## Finding a crystal with a chosen longitudinal speed of sound among crystals that contain carbon

Among 14 crystals that contain carbon, one is sought whose longitudinal speed of sound is 7.48 km/s within 0.20 km/s. Calculations with PBE in VASP are run on one candidate after another.

The candidates and their known mean atomic mass are as follows.

| candidate | mean atomic mass (u) |
|---|---|
| HfMoCN (P3m1) | 75.1 |
| GeSiC2 (I-42d) | 31.2 |
| NbAlC2 (R-3m) | 36.0 |
| Ti2CN (P4/mmm) | 30.4 |
| TiSiC2 (P6_3mc) | 25.0 |
| MoC (rock salt) | 54.0 |
| TiVC (R3m) | 36.9 |
| HfWC2 (P4/mmm) | 96.6 |
| WC (zinc blende) | 97.9 |
| Hf3TiCN3 (P4mm) | 79.7 |
| Zr2CN (P4/mmm) | 52.1 |
| Hf2CN (P4/mmm) | 95.7 |
| TaNbC2 (P4/mmm) | 74.5 |
| TaC (zinc blende) | 96.5 |

In earlier results for crystals that contain carbon, the longitudinal speed of sound was mostly lower where the mean atomic mass was higher. This helps decide which candidate to try.

The first candidate is TiSiC2. Its longitudinal speed of sound comes out at 8.92 km/s. The last result sits above the target. Next comes Zr2CN, with its higher mean atomic mass of 52.1 u, and it gives 8.26 km/s. Drawing a straight line through the last two results, the target should lie near a mean atomic mass of 84.1 u. The closest remaining candidate is Hf3TiCN3 (79.7 u), which gave 6.47 km/s. The last result sits below the target. Next comes TaNbC2, with its lower mean atomic mass of 74.5 u, and it gives 7.38 km/s. That matches 7.48 km/s within the tolerance, so this is our crystal.